## Search for the strain along [111] under uniaxial stress at which CsTlCl3 (Fm-3m) reaches a target transverse strain

Which strain along [111] under uniaxial stress gives CsTlCl3 (Fm-3m) a transverse strain of 0.427 %, within 0.090 %? This is determined with PBE in the unnamed code. No settings other than -2, -1, +1 and +2 % are available for runs.

The first run, at +2 %, gives −0.862 %. The value so far is too low. Since a crystal that is stretched in one direction usually shrinks across it, the next run uses −1 %, which gives 0.427 %. This meets the target within the tolerance. The search ends after two runs.